### Which biaxial strain in the (001) plane gives Sr2TiRuO6 (P4/mmm) the wanted volume per atom

Goal: find the biaxial strain in the (001) plane at which the volume per atom of Sr2TiRuO6 (P4/mmm) reaches 12.71 Å³, within 0.05 Å³. Calculations with PET-OMat-S in UPET are used to answer this. Available settings for the runs: -3, -1.5, 0, +1.5 and +3 %, and no others.

Run 1, at -3 %, comes out at 11.89 Å³. Because stretching a crystal usually gives it more volume, a value that is too low means stepping toward -1.5 %. Result: 12.11 Å³. From the last two runs, a linear estimate gives roughly +2.6 %. The closest setting that can be run is +3 %, and it yields 12.80 Å³. Between -1.5 % and +3 % the value must cross the target. A run at +1.5 %, in that interval, gives 12.55 Å³. No setting meets the tolerance. +1.5 % and +3 % are neighbours and bracket 12.71 Å³, yet both miss. The nearer one is +3 %, with 12.80 Å³. Linear interpolation puts the target at roughly +2.5 %.